For ScSbTeSe2 (R3m), the share of Sb replaced by As is sought at which the lattice parameter c comes to 28.22 Å (within 0.04 Å). The runs use PBE+D3(BJ) in VASP. The accessible settings are limited to 0, 25, 50, 75 and 100 %.

Starting at 100 %, the result is 27.88 Å. Since the first run sat at one end of the range and came out too low, only the settings on the opposite side are left. 50 % is next and gives 28.25 Å. This matches the target of 28.22 Å within the tolerance, so the search ends after two runs. By interpolation, the setting for exactly 28.22 Å is about 54.1 %.